# Which pressure gives the wanted volume per atom for ThFe2 (cubic Laves)

I want the pressure at which the volume per atom of ThFe2 (cubic Laves) reaches 16.2 Å³, within 0.1 Å³. I calculate it with r2SCAN+rVV10 in the unnamed plane-wave code. My choice is limited to 0, 3, 6, 9 and 12 GPa.

First run, at 0 GPa: 17.1 Å³. I need to correct a value that is too high. Given that pressure lowers the volume per atom, the setting to try is 6 GPa. It yields 16.2 Å³. That is within the tolerance, so I stop here.